Candidate selection for a required change in volume per atom among point defects in crystals that contain niobium

The task is to find which of 12 point defects in crystals that contain niobium has a change in volume per atom of 1.42 %, to within 0.20 %. The change in volume per atom is calculated for one candidate at a time with PBE+D3(BJ) in the unnamed plane-wave code.

The distance to the site's neighbours of each candidate is known from earlier calculations and is listed below.

| candidate | crystal structure | defect | mean distance to neighbours (Å) |
|---|---|---|---|
| NbW3Te8 | Pm | In-doped, cell of 48 atoms | 2.9631 |
| HfNbSnS6 | P3m1 | Cl-doped, cell of 36 atoms | 2.7109 |
| NbWTe2Se2 | P3m1 | Ta-doped, cell of 24 atoms | 2.6730 |
| NbSnSeS3 | P3m1 | W-doped, cell of 24 atoms | 2.4908 |
| LuNbSe4 | P-6m2 | Ti-doped, −1% biaxial strain in the (0001) plane, cell of 24 atoms | 2.5957 |
| TaNbTe2S2 | P-6m2 | 12.5% Br | 2.6463 |
| NbWS4 | P-6m2 | 25% Ta | 2.4461 |
| NbMoSe2S2 | P-6m2 | As-doped, cell of 24 atoms | 2.6509 |
| NbMoS4 | P-6m2 | 25% N, +3% biaxial strain in the (0001) plane | 2.0844 |
| NbWSe4 | P-6m2 | V-doped, cell of 24 atoms | 2.4995 |
| TaNb3Se4S4 | P3m1 | 25% N | 2.0844 |
| NbMo3Se8 | P-6m2 | Sb-doped, cell of 48 atoms | 2.7363 |

The selection draws on earlier results for point defects in crystals that contain niobium, in which a larger distance to the site's neighbours has mostly been accompanied by a larger change in volume per atom.

We began with Ta-doped NbWTe2Se2, which gives 0.15 %. The value falls short of the target. We therefore moved to Sb-doped NbMo3Se8, whose distance to the site's neighbours is larger at 2.7363 Å, and obtained 1.40 %. That matches the target of 1.42 %, so this is the crystal being looked for.